Goal: find, among 9 crystals that contain antimony, a crystal with a bulk modulus of 62 GPa, within 1 GPa. We run PET-MAD-S 1.6 in UPET on one candidate at a time.

Let's start from what we have: the mean nearest-neighbour distance of every candidate, known from earlier calculations.

```
candidate       structure  mean nearest-neighbour distance (Å)
Al3InSb4            P-4m2                               2.6973
Al2Ga2SbAs3           R3m                               2.4777
In4Sb2AsP           P-42m                               2.6621
Zn2Pb2SbAsP2           P1                               2.4803
AlGa2SbP2              Cm                               2.4107
InSb          zinc blende                               2.8322
Al3InSb2As2          Pmm2                               2.5567
Al3GaBi2SbP            Cm                               2.5311
InBSbP               Pmm2                               2.2144
```

Here's a helpful pattern: among crystals that contain antimony, the mean nearest-neighbour distance and the bulk modulus tend to move in opposite directions. A larger mean nearest-neighbour distance mostly means a lower bulk modulus.

Our first calculation is for Al3GaBi2SbP, and it gives 53 GPa.

This is too low. A crystal with a smaller mean nearest-neighbour distance is next. This is AlGa2SbP2, with a mean nearest-neighbour distance of 2.4107 Å. It gives 68 GPa.

Fitting a straight line through the last two results, we'd want a mean nearest-neighbour distance of roughly 2.4589 Å. Al2Ga2SbAs3 comes closest among the rest at 2.4777 Å. It gives 62 GPa.

So the search stops here: this crystal is the one, found after three runs.